We determine at what pressure the density of AlGaO3 (R32) comes to 5.397 g/cm³ within a tolerance of 0.010 g/cm³. The calculations are carried out with PET-OMAD-S in UPET. The setup permits computations at 0, 2.5, 5 and 7.5 GPa, and no further settings are included in the series.

Starting at 0 GPa, we obtain 5.256 g/cm³. As the current result is too low and pressure raises the density, the search continues on the side this indicates, with 5 GPa. That run gives 5.370 g/cm³. Moving on in the same direction, as the last step did not go far enough, we calculate at 7.5 GPa and obtain 5.423 g/cm³. No setting reaches the target of 5.397 g/cm³ within the tolerance. The results for the neighbouring settings 5 GPa and 7.5 GPa lie on either side of it, and 7.5 GPa, with 5.423 g/cm³, is the closer one. A straight line through both results crosses the target at approximately 6.3 GPa.